Finding the thickness of a film with (110) faces at which AlN (zinc blende) reaches a set electron affinity

The task is to find the thickness of a film with (110) faces at which AlN (zinc blende) has an electron affinity of 2.904 eV, to within 0.030 eV. I use r2SCAN in GPAW for the runs. The available settings are 4.7, 6.2, 7.8 and 9.3 Å. I cannot run the calculation at any other value.

Starting at 4.7 Å, I get 3.220 eV. Because the first run, at the end of the range, gave a value that was too high, I could only move in one direction. I chose 7.8 Å and obtained 2.769 eV. I choose 6.2 Å, between 4.7 Å and 7.8 Å, because the target lies between their results. This gives 2.884 eV. The value is within the tolerance, which completes the search in three runs.

The table below lists every run described above, in the order I made them.

```
thickness (Å)  electron affinity (eV)
4.7                             3.220
7.8                             2.769
6.2                             2.884
```